Tuning the density of ZnHgS2 (P3m1) through the biaxial strain in the (0001) plane

The density of ZnHgS2 (P3m1) should come to 6.215 g/cm³, within 0.010 g/cm³. I searched for the biaxial strain in the (0001) plane that does this, using Stillinger-Weber in LAMMPS 22 Jul 2025. The calculations can only be done at -3.6, -2.4, -1.2 and 0 %, so those are the values to pick from.

I began with a run at 0 %. It came out at 6.141 g/cm³. We are too low at this point. It is known that stretching a crystal usually lowers its density. That points to -2.4 %, which gives 6.293 g/cm³. A linear estimate from the last two runs puts the target near -1.2 %. I used -1.2 %, the closest setting available. The result was 6.217 g/cm³. This lies within the tolerance of the target. The search took three runs.